# The band gap of PbS (rock salt) as a function of biaxial strain in the (001) plane

The aim is to find the biaxial strain in the (001) plane that brings the band gap of PbS (rock salt) to 0.52 eV, within 0.01 eV. Each run is a PBE calculation in Elk. The structures used here come from an earlier relaxation with r2SCAN. For reference, the available settings are -1.5, 0, +1.5 and +3 %, and no others.

At 0 %, the first calculation yields 0.44 eV.

The first value falls short of the target. A second run at +3 % shows the direction of change and gives 0.57 eV.

A straight line through the last two runs reaches the target at about +1.8 %. The nearest available setting is +1.5 %, which gives 0.52 eV.

The result meets the target within the tolerance, which ends the search after three runs.